# Determination of the biaxial strain in the (001) plane at which TiAl (P4/mmm) attains a prescribed c-axis Drude plasma energy

This problem asks for the biaxial strain in the (001) plane that brings the c-axis Drude plasma energy of TiAl (P4/mmm) to 4.690 eV, within 0.030 eV. Each run is a PBEsol calculation in GPAW 26.7.0. Runs are possible at -3, -1.5, 0, +1.5 and +3 %, and at no intermediate or other setting.

The initial calculation at 0 % yields 4.542 eV. The value is too low, and with only one run the direction is undetermined. The second run, at +3 %, gives 4.334 eV.

A straight line through the last two runs reaches the target at about -2.1 %. The nearest available setting is -1.5 %, which gives 4.696 eV. The result agrees with the target of 4.690 eV within the tolerance, so the search is complete after three runs.